We want the pressure at which TiTa2NbRu4 (Cmmm) has a density of 12.744 g/cm³, give or take 0.040 g/cm³. The runs below use PBE in CP2K 2026.2. Only the following settings are available for the runs: 0, 4, 8 and 16 GPa.

Starting at 0 GPa, the run gives 11.991 g/cm³.
At this point the result is too low. The physics helps here: pressure raises the density. So 4 GPa is the sensible next step, and it returns 12.187 g/cm³.
The linear estimate through the last two runs is about 15.4 GPa. Running the nearest setting, 16 GPa, gives 12.723 g/cm³.
The run at 16 GPa gives 12.723 g/cm³, which meets the target of 12.744 g/cm³. In all, that was three runs.

The table below lists every run from above in the order it was carried out.

```
pressure (GPa)  density (g/cm³)
0                        11.991
4                        12.187
16                       12.723
```